Finding a crystal with a given net spin moment per atom among crystals of the NiAs type

The question was which of 13 crystals of the NiAs type reaches a net spin moment per atom of 0.635 μB within 0.050 μB, and we answered it by calculating one candidate at a time with PBEsol in VASP 6.6.1.

For each candidate the mean nearest-neighbour distance is already known from earlier calculations:

| candidate | mean nearest-neighbour distance (Å) |
|---|---|
| FeAs | 2.400 |
| CrAs | 2.485 |
| CoPt | 2.614 |
| MnP | 2.285 |
| CoCu | 2.455 |
| CoRu | 2.535 |
| FePd | 2.638 |
| FeS | 2.276 |
| MnN | 2.000 |
| MnBi | 2.815 |
| CoNi | 2.446 |
| AlCo | 2.461 |
| CoPd | 2.599 |

For crystals of the NiAs type, earlier results show a larger net spin moment per atom mostly where the mean nearest-neighbour distance is larger, so this trend guides the search.

We started with FePd, which gives 1.587 μB.

This is too high, so we turned to a crystal with a smaller mean nearest-neighbour distance: FeS, whose mean nearest-neighbour distance is 2.276 Å, gives 0.079 μB.

Joining the last two results by a straight line suggests a mean nearest-neighbour distance of roughly 2.409 Å. The closest remaining candidate is FeAs, at 2.400 Å, which yields 0.430 μB.

A straight line through the last two results puts the target at a mean nearest-neighbour distance of about 2.472 Å. Of the remaining candidates, AlCo (2.461 Å) comes nearest, and it gives 0.280 μB.

The result for AlCo moved away from the target, against the rule of thumb, so the mean nearest-neighbour distance is clearly not all that counts. We continued the search nonetheless. Since the result is too low, we chose CoPt, whose mean nearest-neighbour distance is larger at 2.614 Å, and obtained 1.092 μB.

A linear estimate from the last two results points to a mean nearest-neighbour distance of about 2.528 Å. Among those left, CoRu (2.535 Å) is closest, with a result of 0.602 μB.

With this the target of 0.635 μB is met within the tolerance, and this crystal is the answer.